The question is at which shear strain between [1-100] and [11-20] the minimum direct gap of In2O3 (R-3c) reaches 2.665 eV, within 0.005 eV. I answer it with HSE06 calculations in VASP. I can run the calculations only at the following settings: 0, +2.25, +4.5 and +6.75 %.

Run 1 is at 0 %. It gives 2.768 eV. The first run, at the extreme end of the available settings, gave a result that was too high, so only the settings on one side of it remain. I continue with +4.5 %, which gives 2.703 eV. A straight line through the last two runs reaches the target at about +7.1 %. The nearest available setting is +6.75 %, which gives 2.665 eV. The result lies within the tolerance. I end the search after three runs.